I search 11 crystals of space group P-4m2 that contain antimony for a lattice parameter a of 4.38 Å ± 0.02 Å, calculating one candidate after another with LDA in CP2K. Below, I list the known mean atomic mass of every candidate.

| candidate | mean atomic mass (u) |
|---|---|
| Al2SbP | 51.7 |
| In4Sb3N | 104.8 |
| GaInSb2 | 107.0 |
| AlInSb2N4 | 55.2 |
| AlGaIn2Sb4 | 101.7 |
| AlSbAs2 | 74.6 |
| GaIn7Sb8 | 115.5 |
| In2SbAs | 106.6 |
| Zr2CuSb3 | 101.9 |
| ZrTiCo2Sb2 | 83.4 |
| InAlSb2 | 96.3 |

Guide for the choice: in earlier results for crystals of space group P-4m2 that contain antimony, crystals with a higher mean atomic mass have mostly had a larger lattice parameter a.

1. The search begins with AlInSb2N4, with a lattice parameter a of 3.46 Å.
2. Too low. I pick GaIn7Sb8, with a higher mean atomic mass of 115.5 u, and get 4.54 Å.
3. Fitting a straight line to the last two results gives a mean atomic mass of about 106.6 u. The nearest candidate left is In2SbAs, at 106.6 u, which gives 4.43 Å.
4. From a straight line through the two latest results, the target lies near a mean atomic mass of 102.6 u. Zr2CuSb3, with 101.9 u, is closest and gives 3.86 Å.
5. That is too low, so I turn to a crystal with a higher mean atomic mass: In4Sb3N, at 104.8 u. It gives 4.30 Å.

Outcome: no match. By my results and the rule guiding the search, the wanted mean atomic mass lies between 104.8 u and 106.6 u. None of the candidates I have not yet tried falls inside those bounds. The closest was In2SbAs, at 4.43 Å.